## Finding the right thickness of a film with (100) faces for a chosen ionisation energy in YClO (P4/nmm)

The goal is an ionisation energy of 6.673 eV for YClO (P4/nmm), give or take 0.060 eV. The question is what thickness of a film with (100) faces gets there. We use PBE calculations in Quantum ESPRESSO 7.5 to find out. Runs were possible at a fixed set of settings only. These were 3.9, 5.9, 7.8 and 9.8 Å.

At 7.8 Å, the calculation gives 6.197 eV. That is too low. One run does not show which way to go, so we try 9.8 Å. It gives 5.958 eV. Wrong direction. We switch to 5.9 Å and get 6.680 eV. That meets the target of 6.673 eV, so the search is over.